**Effect of biaxial strain in the (0001) plane on the mean nearest-neighbour distance of Si2Ge5C (P3m1)**

The aim is to find the biaxial strain in the (0001) plane at which the mean nearest-neighbour distance of Si2Ge5C (P3m1) reaches 2.211 Å, within 0.001 Å. This is determined by calculations with LDA in GPAW. No settings other than -1, -0.5, 0, +0.5 and +1 % are accessible to calculation.

At +1 %, the first run yields 2.226 Å. At this stage the result was too high. It is known that stretching a crystal usually moves its atoms apart. Accordingly, the search moved to +0.5 %, where the calculated value was 2.221 Å. The straight line through the two most recent points crosses the target at about −0.50 %. A run at −0.5 %, the nearest available setting, gives 2.211 Å. This result lies within the tolerance, and the search ended.